Among 10 crystals that contain vanadium, one with a maximum lasting d-shell moment of 0.501 μB within 0.070 μB is sought. PBEsol+DMFT calculations in w2dynamics 1.1.5 on the bands of Quantum ESPRESSO 7.5, one candidate at a time. The structures used had been relaxed with r2SCAN+D3(BJ). The DMFT results are for the paramagnetic state at 600 K.

Earlier calculations give the maximum instantaneous d-shell moment of each candidate:

| candidate | structure | max. instantaneous moment of a d shell (μB) |
|---|---|---|
| VSe2 | P6_3/mmc | 1.871 |
| VSe2 | R3m | 1.923 |
| VSn3Se8 | P-3m1 | 2.102 |
| VTe2 | P6_3/mmc | 2.012 |
| V2O5 | P2_1/m | 1.463 |
| Ti2VTe2S4 | C2/m | 2.448 |
| VSnSe4 | P2/m | 2.014 |
| VS2 | P6_3/mmc | 1.806 |
| V2Se | P4/nmm | 1.903 |
| VPtTe4 | P2/m | 2.538 |

In earlier results for crystals that contain vanadium, maximum instantaneous d-shell moments and maximum lasting d-shell moments mostly rise together: a larger maximum instantaneous d-shell moment usually means a larger maximum lasting d-shell moment. This guides the choice.

VSn3Se8 first. Its maximum lasting d-shell moment comes out as 1.354 μB.

The result is too high, which points to a smaller maximum instantaneous d-shell moment. The next candidate is therefore VS2, with a maximum instantaneous d-shell moment of 1.806 μB, and it gives 0.476 μB.

This crystal is the one looked for, and the search ends here.